# Volume per atom of ZrHfTi2O8 (P422) as a function of strain along [110] under uniaxial stress

Calculations with MACE-MPA-0 in MACE are used to locate the strain along [110] under uniaxial stress at which the volume per atom of ZrHfTi2O8 (P422) equals 10.700 Å³ to within 0.004 Å³. Runs are available only at -4.5, -3, -1.5 and 0 %.

Run 1 at 0 %: 10.761 Å³. The last result is too high. Given that stretching a crystal usually gives it more volume, the search continues with -3 %. The result there is 10.701 Å³. This meets the target of 10.700 Å³ within the allowed deviation. No further runs are needed.